Which of these 11 crystals that contain gallium comes to a formation energy of −2.5459 eV/atom within 0.0200 eV/atom? Candidates are taken one at a time, with PBEsol calculations in VASP 6.6.1.

The volume per atom of each candidate is known from earlier calculations:

```
candidate    structure  volume per atom (Å³)
AlGa3Cd2Se8         C2                  25.3
Al4Ga2AsN5          Cm                  12.2
Al3GaAs2P2       P-4m2                  21.6
Al2GaAu3Se6         Cm                  24.9
AlGa2SbP2           Cm                  22.7
YScGaAu          P-43m                  20.5
YMgGaO4           I4mm                  11.3
GaAuPdSb          P3m1                  19.4
GaSn11              Cm                  26.1
LiGaSe2         Pna2_1                  23.1
Al3Ga3As2N4         Cm                  13.9
```

As a guide: in earlier results for crystals that contain gallium, a larger volume per atom usually came with a higher formation energy. The first candidate is AlGa2SbP2, and its formation energy comes out as −0.3105 eV/atom. Since that is too high, Al4Ga2AsN5 is run next for its smaller volume per atom (12.2 Å³). It gives −0.8950 eV/atom. Above target, hence a candidate with a smaller volume per atom: YMgGaO4, with 11.3 Å³, giving −2.5548 eV/atom. That is the one. Three runs in all.